Search over thickness of a film with (110) faces for a specified ionisation energy of BN (zinc blende)

For BN (zinc blende), the thickness of a film with (110) faces is sought at which the ionisation energy equals 6.48 eV to within 0.01 eV. The ionisation energy is calculated with PBEsol using CP2K. Structural relaxation was carried out separately, with PBE, before the present calculations. The accessible settings are limited to 5.1, 7.7, 10.3 and 12.8 Å, and the answer is therefore confined to these values.

The first run, at 7.7 Å, gave 6.59 eV. The value exceeds the target, and one run alone does not indicate the direction. A second run at 10.3 Å gave 6.65 eV. Since the previous step led away from the target, 5.1 Å was tried on the other side. The result was 6.48 eV. This result falls within the accepted tolerance around the target of 6.48 eV. No further setting was tested.